Among 10 crystals that contain carbon, the aim is to find one with a mean nearest-neighbour distance of 2.1176 Å, within 0.0200 Å, by calculating the mean nearest-neighbour distance with RPBE in SIESTA 5.4.2 for one candidate after another. The following table gives the known mean atomic mass of each candidate.

| candidate | mean atomic mass (u) |
|---|---|
| HfC (zinc blende) | 95.3 |
| TiC (rock salt) | 29.9 |
| ZrC (zinc blende) | 51.6 |
| GeSn6C9 (R3m) | 55.8 |
| SiCO4 (Cc) | 17.3 |
| CsC8 (Fddd) | 25.4 |
| TiWC (P3m1) | 81.2 |
| SnGeSiC (P3m1) | 57.9 |
| SiC (WC type) | 20.0 |
| HfSi3C4 (R3m) | 38.8 |

Earlier results for crystals that contain carbon show that those with a higher mean atomic mass mostly have a larger mean nearest-neighbour distance, which guides the choice among these candidates.

Calculated first, HfC gives 2.1957 Å. Since the result is too high, the next candidate has a lower mean atomic mass. This is TiWC, at 81.2 u, and it gives 2.1337 Å. Since this is within the tolerance of the target value, this crystal is the one that was looked for, found after two runs.